### Screening crystals that contain ruthenium by density of states near the Fermi level

14 crystals that contain ruthenium are candidates. Target density of states near the Fermi level: 0.521 states/eV per atom, within 0.030 states/eV per atom. Each is calculated in turn with PBE in SIESTA 5.4.2. Geometries come from an earlier relaxation with PBEsol.

Mean atomic mass is known for all candidates and listed here:

| candidate | structure | mean atomic mass (u) |
|---|---|---|
| Al6CoRu3 | P3m1 | 52 |
| NiRuSi4 | R-3m | 45 |
| CuRuMo2 | P4mm | 89 |
| Mn3In2Ru3C2 | P-4m2 | 72 |
| NiPtRu2 | Cm | 114 |
| Co2Ni3RuSi3 | Amm2 | 53 |
| Co2Ru2Si3Ge | Pm | 60 |
| NbAlPtRu | P4mm | 104 |
| SrCaRuO4 | I4mm | 42 |
| CoRu3 | Pmm2 | 91 |
| TaAl2Ru3 | P4/mmm | 90 |
| LaRu2SbO6 | R32 | 56 |
| PdRuGe | P4/nmm | 93 |
| Sr2HfRuO6 | P4/mmm | 55 |

Earlier results for crystals that contain ruthenium show that those with a higher mean atomic mass mostly have a higher density of states near the Fermi level. This guides the choice.

Run 1 is NiRuSi4, with density of states near the Fermi level at 0.347 states/eV per atom. That is too low, so the next candidate has a higher mean atomic mass: Co2Ru2Si3Ge, with 60 u. It gives 0.637 states/eV per atom. The result is too high, so Al6CoRu3 follows, its mean atomic mass lower at 52 u. Result 0.506 states/eV per atom. That meets the target. The search ends with this crystal after three runs.